### Progress on matching a set longitudinal speed of sound among crystals of space group Pmm2

Which of 10 crystals of space group Pmm2 has a longitudinal speed of sound of 3.51 km/s, within 0.10 km/s? To answer this, we calculated the longitudinal speed of sound of the candidates one at a time, with PET-OMat-S in UPET 0.3.1. For each of the candidates, the mean nearest-neighbour distance is available from previous calculations, as shown below.

| candidate | mean nearest-neighbour distance (Å) |
|---|---|
| BaSrAl2Pt2 | 2.82 |
| InCu6Bi | 2.60 |
| ZrNbW2N4 | 2.18 |
| ScZrHf2 | 3.15 |
| CoCuRu2 | 2.59 |
| ScZr2V | 3.01 |
| FeCo6Pd | 2.47 |
| Mg2Cd2Te3S | 2.67 |
| Cd4TeS3 | 2.61 |
| TaWCN | 2.21 |

The selection was guided by the trend seen earlier for crystals of space group Pmm2, in which a larger mean nearest-neighbour distance mostly comes with a lower longitudinal speed of sound.

The first candidate was BaSrAl2Pt2, whose longitudinal speed of sound came out as 3.07 km/s. As that fell short of the target, Mg2Cd2Te3S followed, a crystal with a smaller mean nearest-neighbour distance (2.67 Å), and it gave 3.56 km/s. The search therefore stopped with this crystal as the one being looked for.